The question is at which pressure the density of WSiSn2O8 (R3m) reaches 3.147 g/cm³, within 0.005 g/cm³. We answer it with PET-MAD-S 1.6 calculations in UPET. In this protocol, the allowed settings are fixed to 0, 0.5, 1 and 2 GPa. Intermediate settings cannot be run.

The first run, at 0 GPa, gives 3.040 g/cm³.
Known from physics: pressure raises the density. With the current value too low, the search moves to 0.5 GPa and obtains 3.067 g/cm³.
Drawing a straight line through the last two results, we expect the target near 1.98 GPa. The closest setting we can use is 2 GPa. It gives 3.150 g/cm³.
Since this value is within the tolerance, we stop here, after three runs.